Using PBEsol in the unnamed plane-wave code, I searched for the strain along [100] under uniaxial stress at which the Drude plasma energy of Pt2Si (I4/mmm) equals 7.12 eV, within a tolerance of 0.01 eV. Runs are possible only at the following settings: 0, +0.75, +1.5 and +2.25 %.

At +1.5 %, the first calculation gave 7.18 eV.

This value is too high. As one run does not show which way to go, I tried 0 % next, which gave 7.26 eV.

On a straight line through the two latest runs, the target falls at about +2.62 %. The run at +2.25 %, the closest available, gave 7.12 eV.

As this is within the tolerance, no further runs were needed. The search took three runs in total.